At which strain along [110] under uniaxial stress does the band gap of GaIn3P4 (P-43m) come to 0.735 eV, within 0.007 eV? We answer this with PBEsol calculations in VASP 6.6.1. Runs are possible only at -3.6, -2.4, -1.2 and 0 %.

Run 1 at 0 % gives 0.768 eV. Result of the first run: too high, at the end of the range of settings. The search therefore continues on the one remaining side, with -2.4 %, which gives 0.693 eV. By a straight line through the last two points, the target lies near -1.1 %. At -1.2 %, the closest available, the result is 0.737 eV. The target, 0.735 eV, is met within tolerance. Search complete.